## Finding a crystal with the wanted Drude plasma energy among crystals of three elements

Which of these 8 crystals of three elements reaches a Drude plasma energy of 5.19 eV, within 0.05 eV? We find out by running PBEsol in the unnamed code on one candidate after another. The table lists the Fermi velocity of each candidate, as known from earlier calculations.

```
candidate,structure,mean Fermi velocity (×10⁵ m/s)
TiTaAl2,P4/mmm,4.10
Nb2CN,P3m1,3.66
TaWC,R3m,5.17
AlCuRh2,Pmm2,4.49
ZrAlGa2,Heusler,4.61
HfMoC,R3m,3.30
NbRuGe,P-6m2,5.70
TiTaC2,R-3m,6.82
```

The choice is guided by earlier results for crystals of three elements, in which those with a higher Fermi velocity mostly have a higher Drude plasma energy.

1. We begin with TaWC, which gives 5.59 eV.
2. Since the result is above the target, we pick ZrAlGa2, with a lower Fermi velocity of 4.61 ×10⁵ m/s. Result: 6.24 eV.
3. The rule of thumb fails for ZrAlGa2, whose result moves away from the target. The Fermi velocity is not everything, so the search goes on. Since the result is above the target, we pick HfMoC, with a lower Fermi velocity of 3.30 ×10⁵ m/s. Result: 3.87 eV.
4. A linear estimate from the last two results points to a Fermi velocity of roughly 4.03 ×10⁵ m/s. The closest remaining candidate is TiTaAl2, at 4.10 ×10⁵ m/s, which gives 5.18 eV.

That matches 5.19 eV within the tolerance, so this crystal is our answer.